We look for the biaxial strain in the (001) plane at which the minimum direct gap of Mg3ZnO4 (Pm-3m) reaches 4.60 eV within 0.01 eV, and answer this with r2SCAN calculations in VASP. Calculations are possible at -3, -2, -1 and 0 % and at no intermediate or further settings.

Our first run uses -2 % and returns 4.50 eV. To find the direction from a value that is too low, we add a run at -1 %, which yields 4.41 eV. A straight line through the two latest results crosses the target near -3.1 %. We therefore calculate at -3 %, the nearest setting, and get 4.60 eV. This lies within the tolerance of the target, so the search ends.